This example shows how to search for the biaxial strain in the (0001) plane that brings the mean nearest-neighbour distance of ScAlN2 (P3m1) to 1.9340 Å, within 0.0010 Å. Each run is a PET-OMAD-S calculation in UPET. We are limited to a fixed set of settings here, namely -3, -1.5, 0, +1.5 and +3 %, so no other values can be chosen.

Starting at 0 %, we obtain 1.9405 Å. So far the value is too high. Since stretching a crystal usually moves its atoms apart, the next setting to try is -3 %, which gives 1.9268 Å. If we draw a straight line through the last two results, it meets the target at roughly -1.4 %. We therefore run at -1.5 %, the closest available setting, and get 1.9336 Å. This lies within the tolerance, so the search is finished after three runs.